# Tuning the density of Ga4TeSe2S (P3m1) by biaxial strain in the (0001) plane

The question is which biaxial strain in the (0001) plane brings the density of Ga4TeSe2S (P3m1) to 5.11 g/cm³, with a tolerance of 0.02 g/cm³. It is answered with LDA calculations in SIESTA 5.4.2. The available settings are limited to -4.5, -3, -1.5 and 0 %.

A first run at -3 % yields 5.30 g/cm³.

So far the result is too high. It is known that stretching a crystal usually lowers its density. This points to 0 % as the next setting, and it gives 5.10 g/cm³. With this result the target of 5.11 g/cm³ is met within the tolerance, after two runs in total.